Search over biaxial strain in the (0001) plane for a target density in WTeO6 (R-3)

This report covers a search for the biaxial strain in the (0001) plane that gives WTeO6 (R-3) a density of 6.570 g/cm³ within 0.010 g/cm³, based on PET-OMat-S calculations in UPET 0.3.1. The available settings are limited to 0, +1, +2 and +3 %, and no runs are possible in between.

The first run, at +2 %, gives 6.376 g/cm³. Status: the value is too low. It is known that stretching a crystal usually lowers its density. Setting +1 % lies on the side this indicates, and its result is 6.471 g/cm³.

The last two runs, joined by a straight line, point to roughly 0.0 %. Run at 0 %: 6.568 g/cm³. This is within tolerance of the target, and the search ends.